Screening crystals of space group I-4m2 for a target minimum direct gap

Target: a minimum direct gap of 0.963 eV within 0.080 eV, among 11 crystals of space group I-4m2. Each candidate is calculated in turn with LDA in FLEUR. Crystal structures relaxed with PBE before these calculations.

Each candidate with its mean atomic mass, known beforehand:

| candidate | mean atomic mass (u) |
|---|---|
| Al3As2P | 43.63 |
| Ti2CO2 | 27.95 |
| Y2ScInN4 | 49.20 |
| HfTiSi2O8 | 34.21 |
| Y2GaInN4 | 52.30 |
| Ga3As2P | 65.00 |
| GaIn2P3 | 65.38 |
| ZnCd2Te3 | 112.17 |
| Si5Ge | 35.51 |
| HfTiO4 | 48.39 |
| Al2Ga3N5 | 33.32 |

Among crystals of space group I-4m2, those with a higher mean atomic mass have mostly had a smaller minimum direct gap in earlier results, which guides the search.

GaIn2P3 first. Its minimum direct gap comes out as 0.405 eV. Below the target, so a lower mean atomic mass is tried next. Y2ScInN4, at 49.20 u, gives 0.740 eV. By a straight line through the last two results, the target lies near a mean atomic mass of 38.43 u. Si5Ge, at 35.51 u, comes nearest and gives 0.524 eV. Contrary to the rule of thumb, Si5Ge moved the result away from the target. Something besides mean atomic mass matters here. The search goes on. Since the target is undershot, the next candidate is Ti2CO2, whose mean atomic mass is lower at 27.95 u, and it returns 0.954 eV. Close enough to 0.963 eV, so this is the crystal sought.